Using PBE in VASP 6.6.1, we go through 8 crystals that contain antimony one by one, looking for a minimum direct gap of 1.9 eV within 0.1 eV.

For each candidate, the volume per atom from earlier calculations is as follows.

```
candidate     structure  volume per atom (Å³)
Al6SbAs5           P3m1                24.602
Ga6SbAs4P            R3                24.144
Au2SbAsO8            C2                17.773
KV2SbO8             R-3                16.262
Tl6BiSbO6            Cm                25.011
Al3SbP2            P3m1                23.714
Tl6SbPO6             Cm                25.048
Al3Ga2Sb3As2         Cm                27.439
```

Earlier results for crystals that contain antimony show that those with a larger volume per atom mostly have a smaller minimum direct gap, which helps choose where to look next.

First up is Tl6SbPO6, with a minimum direct gap of 0.9 eV.

Below the target. Au2SbAsO8 has a smaller volume per atom, 17.773 Å³, and gives 1.9 eV.

So this is the one, and no further candidates need checking.